To find the biaxial strain in the (0001) plane at which Si5SnC6 (P3m1) has an effective hole mass of 1.551 mₑ (within 0.010 mₑ), I did a series of GFN1-xTB runs with tblite 0.8.0. For the geometries, I used structures that had been relaxed with PBE beforehand. We can run at -4.5, -3, -1.5 and 0 %, but not at anything in between or beyond those.

Starting at −3 %, I obtained 1.273 mₑ. Since the result is below the target and one run says nothing about the direction, I ran a second calculation at −1.5 %, which came to 1.310 mₑ. Still short of the target, though heading the right way, so I pushed on to 0 % and got 1.555 mₑ. That falls within the tolerance, so no further runs were needed.